## Data for crystals of space group P-3m1 that contain sulfur: locating a given mean nearest-neighbour distance

A mean nearest-neighbour distance of 2.459 Å, to within 0.010 Å, is sought among 10 crystals of space group P-3m1 that contain sulfur. Each candidate in turn is calculated with MACE-MPA-0 in MACE 0.3.16.

Known values of mean atomic mass for the candidates are as follows.

```
candidate    mean atomic mass (u)
Ge3SeS2                     60.16
Pb3SO2                     114.28
Ba2TiNbS6                   60.78
Mg2PbS3                     58.66
Pb3SeS2                    127.45
MgCdS2                      50.21
Sr2CaS3                     51.92
LiVS2                       30.50
Sn3SeS2                     83.20
Zn2Cd4Se3S3                 76.12
```

Previous work on crystals of space group P-3m1 that contain sulfur shows that a higher mean atomic mass usually goes with a larger mean nearest-neighbour distance. Within crystals of space group P-3m1 that contain sulfur, this serves as a guide when choosing which candidate to calculate.

First, Pb3SO2 is calculated, giving a mean nearest-neighbour distance of 2.715 Å.

Too high, so the search moves to a lower mean atomic mass. Zn2Cd4Se3S3, at 76.12 u, yields 2.734 Å.

The result for Zn2Cd4Se3S3 moved away from the target, against the rule of thumb, so mean atomic mass is not all that counts. The search continues. Since the result exceeds the target, LiVS2 is chosen next for its lower mean atomic mass of 30.50 u. Its value is 2.462 Å.

This is the crystal sought, as its value is close enough to 2.459 Å.